The question was which of 12 elemental crystals has a density of states near the Fermi level of 0.622 states/eV per atom, within 0.050 states/eV per atom. The density of states near the Fermi level had to be calculated with PBE+D3 in CP2K for one candidate at a time. The table below lists the mean nearest-neighbour distance of each candidate, as known from earlier calculations.

| candidate | structure | mean nearest-neighbour distance (Å) |
|---|---|---|
| Bi | Pm-3m | 3.2623 |
| Cd | R-3m | 2.9953 |
| Se | Pbam | 2.6571 |
| Sn | R-3m | 3.0947 |
| Zn | R-3m | 2.6155 |
| Au | fcc | 2.8952 |
| Al | fcc | 2.8308 |
| Sb | bcc | 3.2784 |
| Ca | bcc | 3.8583 |
| Ga | fcc | 2.9691 |
| Lu | hcp | 3.3401 |
| Mg | R-3m | 3.1691 |

Earlier results for elemental crystals show that those with a larger mean nearest-neighbour distance mostly have a higher density of states near the Fermi level. I used this to guide the choice of candidates.

For Ca, the first candidate, the result was 1.540 states/eV per atom. To bring the value down, the next crystal needed a smaller mean nearest-neighbour distance. I took Mg, with 3.1691 Å, and the result was 0.343 states/eV per atom. On a straight line through the two latest results, the target corresponds to a mean nearest-neighbour distance of about 3.3297 Å. Among the remaining crystals, Lu is closest at 3.3401 Å. It gave 1.600 states/eV per atom. From a linear estimate through the last two results, a mean nearest-neighbour distance of about 3.2071 Å would be needed. The nearest candidate left was Bi, at 3.2623 Å, giving 0.554 states/eV per atom. A straight line through the last two results puts the target at a mean nearest-neighbour distance of about 3.2674 Å. Of the candidates left, Sb comes nearest, at 3.2784 Å, and it gave 0.616 states/eV per atom. This result, 0.616 states/eV per atom for Sb, is within the tolerance, so the search ended after five runs.